To find the biaxial strain in the (010) plane at which the in-plane stress of ZrCl4 (P2/c) comes to -0.897 GPa (within 0.070 GPa), I ran PET-MAD-S 1.6+D3(BJ) calculations in UPET. Settings other than -2.4, -1.2, +1.2 and +2.4 % could not be run, so only those values are covered.

Starting at -1.2 %, the result is -0.416 GPa.

The value so far is too high. Since more stretching needs more tensile stress, the next setting to try is -2.4 %, which gave -0.873 GPa.

That matches -0.897 GPa within tolerance, so the search is done.